Matching a target shear modulus among crystals that contain tin

Here we search 10 crystals that contain tin for a shear modulus of 64.40 GPa, to within 2.00 GPa. Each candidate is calculated in turn with PET-MAD-S 1.6, using UPET. For every candidate, earlier calculations provide the mean nearest-neighbour distance, listed below.

```
candidate	mean nearest-neighbour distance (Å)
TiSn3TeS7 (R3m)	2.5353
Cu2AuPdSn4 (Pmm2)	2.6766
CuAg2Sn (Pmm2)	2.8375
WSnTe2S2 (Imm2)	2.5653
GeSnPb4 (P3m1)	2.8432
Li3Cd3Ag6Sn4 (Cm)	2.9321
Si3Sn (P3m1)	2.4221
Sn4Se7S (P1)	2.5137
SiSnC2 (P6_3mc)	1.9528
Si6GeSn3C2 (P3)	2.0572
```

Among crystals that contain tin, a larger mean nearest-neighbour distance has mostly gone with a lower shear modulus in earlier results. That is used here to pick candidates.

For the first candidate, Cu2AuPdSn4, the calculated shear modulus is 24.61 GPa. Since the value falls short, we turn to Si6GeSn3C2, with a smaller mean nearest-neighbour distance of 2.0572 Å. The result is 59.21 GPa. A straight line through the last two results puts the target at a mean nearest-neighbour distance of about 1.9643 Å. Of the crystals left, SiSnC2 comes nearest, at 1.9528 Å, and gives 120.93 GPa. The results so far, together with the search rule, narrow the wanted mean nearest-neighbour distance to between 1.9528 Å and 2.0572 Å. Unfortunately, no candidate left to try falls there, so the search ends here. The closest value we saw was 59.21 GPa, for Si6GeSn3C2.